We have 12 crystals that contain scandium, and we want to find one with a formation energy of -0.55 eV/atom, within 0.05 eV/atom. The formation energy is calculated with PET-MAD-S 1.6 in UPET, one candidate at a time.

To guide the search, we can use the mean atomic mass, which is known for all candidates. Here it is:

| candidate | mean atomic mass (u) |
|---|---|
| ScCd2 (cubic Laves) | 90 |
| ScZn2Te3H (P-6m2) | 80 |
| Sc2CN (P4/mmm) | 29 |
| Sc2GaN3 (C2/m) | 34 |
| YSc2Ga3N6 (Cm) | 39 |
| Na2LiSc3S6 (P2/m) | 32 |
| Sc3AlIn2N6 (C2/m) | 40 |
| ScGaAu (P6_3mc) | 104 |
| ScAlIn4As4N2 (P3m1) | 72 |
| Sc2AlGa3N6 (P3m1) | 34 |
| ScHfH4 (R-3m) | 38 |
| Sc2AgGeN4 (P-6m2) | 41 |

Earlier results for crystals that contain scandium show that those with a higher mean atomic mass mostly have a higher formation energy as well. We can use this to guide our choice among the candidates. The first candidate is Sc3AlIn2N6. Its formation energy comes out as -1.28 eV/atom. Too low. So the next pick has a higher mean atomic mass. ScZn2Te3H, with 80 u, gives -0.55 eV/atom. We can stop here: this crystal meets the target of -0.55 eV/atom.